Our aim is a maximum zone-centre phonon frequency without LO shift of 677.1 cm⁻¹ for Al2GaP2N (P3m1), within 1.0 cm⁻¹. The setting to vary is the pressure, and each run is a PBE calculation in VASP. Runs can be done at 0, 1.5, 3 and 4.5 GPa, but not at any setting in between or beyond.

At 0 GPa, the first result is 668.0 cm⁻¹. The first run used the setting at one end of the range, and its value came out too low. That leaves only settings on one side, so the next run uses 3 GPa. It gives 685.0 cm⁻¹. A linear estimate from the last two runs points to about 1.6 GPa. We use 1.5 GPa, the nearest setting we can run, and obtain 676.6 cm⁻¹. This result is close enough, so no further runs are needed.